This part of the data set looks for a crystal among 10 crystals of space group Pmm2 that contain carbon whose Fermi velocity is 2.867 ×10⁵ m/s, to within 0.100 ×10⁵ m/s. Candidates are calculated one after the other with r2SCAN in GPAW.

The following table lists the candidates together with their volume per atom, which earlier calculations had already provided.

```json
[
  {"candidate": "TaGeSnC", "volume per atom (Å³)": 19.48},
  {"candidate": "GeSnPbC", "volume per atom (Å³)": 23.29},
  {"candidate": "SiSnC2", "volume per atom (Å³)": 15.76},
  {"candidate": "TiWC2", "volume per atom (Å³)": 10.62},
  {"candidate": "NbGeSnC", "volume per atom (Å³)": 19.58},
  {"candidate": "TaSiSnC", "volume per atom (Å³)": 16.89},
  {"candidate": "ZrWC2", "volume per atom (Å³)": 11.84},
  {"candidate": "NbMoC2", "volume per atom (Å³)": 10.92},
  {"candidate": "ZrSiSnC", "volume per atom (Å³)": 18.55},
  {"candidate": "HfWC2", "volume per atom (Å³)": 11.67}
]
```

In earlier results for crystals of space group Pmm2 that contain carbon, a higher Fermi velocity mostly appears together with a larger volume per atom, and the search used this relation to decide which candidates to calculate. The first candidate is GeSnPbC, which gives 6.861 ×10⁵ m/s. Being above the target, this calls for a smaller volume per atom. The next candidate is therefore TiWC2, whose volume per atom of 10.62 Å³ leads to 2.845 ×10⁵ m/s. This crystal is the one that was looked for, and the search stopped here.